At which share of P replaced by As does the volume per atom of TaWMoP3 (Amm2) reach 14.6 Å³, within 0.1 Å³? We answer this with LDA calculations in GPAW. The search is limited to 0, 33.3, 66.7, 83.3 and 100 %. Runs at other settings are not possible.

We start at 33.3 %. The result is 14.9 Å³. That is too high. We need a second point to see the trend and choose 0 %. The result is 14.4 Å³. The search ends without a match. The target of 14.6 Å³ falls between the results for 0 % and 33.3 %, but both miss the tolerance. 0 % comes closest, at 14.4 Å³. Linear interpolation gives about 13 % for the target.